For NiSi2 (fluorite), we need the thickness of a film with (111) faces at which its work function comes to 4.626 eV within 0.004 eV. We find it with PBEsol runs in VASP. We can run at 6.2, 9.3, 12.4 and 15.6 Å only.

First, at 9.3 Å: 4.548 eV. This lies below the target. A second run at 15.6 Å sets the direction and gives 4.625 eV. Since this falls within the tolerance, no further run is needed.